**Screening films with (110) faces for a target work function**

This search looks among 12 films with (110) faces for one whose work function is 4.915 eV within 0.070 eV, calculating candidates one by one with PBEsol in GPAW.

For each candidate, the mean nearest-neighbour distance has already been calculated, and these values are collected in the following table.

| candidate | crystal structure | film | mean nearest-neighbour distance (Å) |
|---|---|---|---|
| Re2W5(110) | C2/m | 8.6 Å | 2.60 |
| InAu(110) | – | 8 Å, Au at the surface | 2.92 |
| Ti2Cu5Au3(110) | – | 10 Å, Ti at the surface | 2.62 |
| YAlSi(110) | Cmcm | 3.7 Å | 2.66 |
| MgTi(110) | CsCl type | 7.1 Å | 2.79 |
| Al(110) | fcc | 8.5 Å | 2.76 |
| AlCu2Au(110) | Pmmm | 6.6 Å | 2.57 |
| YAuSn(110) | half-Heusler | 7.0 Å | 2.84 |
| Fe3Co5Pt2(110) | – | 10 Å, Pt at the surface | 2.40 |
| LiMgSn(110) | half-Heusler | 9.0 Å | 2.77 |
| NiRu2Si2Ge(110) | P4/mmm | 4.2 Å | 2.44 |
| Cs(110) | fcc | 13.4 Å | 5.36 |

Previous results for films with (110) faces suggest that their work function mostly falls as the mean nearest-neighbour distance rises, being smaller where the mean nearest-neighbour distance is larger. This relation guided which candidates were tried.

The first candidate is InAu(110), whose work function comes out as 4.477 eV.

The result is below the target, so AlCu2Au(110), with a smaller mean nearest-neighbour distance of 2.57 Å, is calculated next and gives 4.868 eV.

That places it within the tolerance, and the search concludes after two runs.